Screening crystals that contain chromium for a target elastic constant C13

Which of 12 crystals that contain chromium has an elastic constant C13 of 149.75 GPa, within 4.00 GPa? We calculated the elastic constant C13 with PBE in the unnamed code, one candidate at a time.

Earlier calculations provide the formation energy for all candidates, as summarised below.

```json
[
  {"candidate": "NbCrW2P2", "structure": "P4mm", "formation energy (eV/atom)": -0.271},
  {"candidate": "CrWO6", "structure": "P4/mmm", "formation energy (eV/atom)": -1.635},
  {"candidate": "Cr7Mo6", "structure": "R-3m", "formation energy (eV/atom)": 0.095},
  {"candidate": "Ta6Cr7", "structure": "R-3m", "formation energy (eV/atom)": -0.084},
  {"candidate": "Nb2CrWN2", "structure": "P4mm", "formation energy (eV/atom)": -0.753},
  {"candidate": "Cr2CN", "structure": "P4/mmm", "formation energy (eV/atom)": -0.117},
  {"candidate": "ZrHfCrN3", "structure": "I4mm", "formation energy (eV/atom)": -1.260},
  {"candidate": "Cr7W6", "structure": "R-3m", "formation energy (eV/atom)": 0.061},
  {"candidate": "Ti4CrFe2Ni", "structure": "R3m", "formation energy (eV/atom)": -0.293},
  {"candidate": "HfNbCrN3", "structure": "P3m1", "formation energy (eV/atom)": -0.977},
  {"candidate": "VCr2AlO6", "structure": "R3", "formation energy (eV/atom)": -2.235},
  {"candidate": "NbCr2WN2", "structure": "P4/nmm", "formation energy (eV/atom)": -0.450}
]
```

The choice of candidates was guided by earlier results for crystals that contain chromium, in which a higher formation energy mostly goes with a higher elastic constant C13.

The search started with HfNbCrN3, whose elastic constant C13 comes out as 123.50 GPa.

With the value below the target, the search moved to NbCr2WN2, a crystal with a higher formation energy (-0.450 eV/atom), which gives 146.51 GPa.

As this value matches the target within the tolerance, the search ends with this crystal, after two runs in total.